Adjusting biaxial strain in the (001) plane to reach a given density in PbSe (rock salt)

This search finds the biaxial strain in the (001) plane for which PbSe (rock salt) reaches a density of 8.22 g/cm³, with a tolerance of 0.03 g/cm³. Runs use PBE+rVV10L in VASP. Calculations can be set up at -2, -1, 0, +1 and +2 % and at no other settings.

Starting at 0 % gives 8.07 g/cm³. The value is too low. Since stretching a crystal usually lowers its density, the next run uses -2 %, which gives 8.38 g/cm³. A linear estimate from the last two runs puts the target at about -1.0 %. The run at -1 %, the closest setting, gives 8.22 g/cm³. That meets the target within the tolerance. The search stops here after three runs.